## Search over share of Ni replaced by Pt for a target lattice parameter a in Ni4Si3Ge (Pm)

Which share of Ni replaced by Pt gives Ni4Si3Ge (Pm) a lattice parameter a of 5.37 Å, within 0.02 Å? Runs with PBE in the unnamed plane-wave code are used to find it. Runs are available only at 0, 25, 50, 75 and 100 %.

The first run, at 75 %, gives 5.58 Å. The value is above the target. The direction is not yet known. A second run at 50 % gives 5.43 Å.

The value moved toward the target but fell short. So the next run goes further, to 0 %. It gives 5.25 Å. The last two runs, joined by a straight line, point to about 33 %. The next run is at 25 %, the nearest setting. It gives 5.33 Å. The result for 25 % lies on one side of 5.37 Å, and the result for 50 % lies on the other. No setting lies between 25 % and 50 %. Neither result is close enough. The nearer result belongs to 25 % and is 5.33 Å. A linear estimate for the target setting is about 35 %.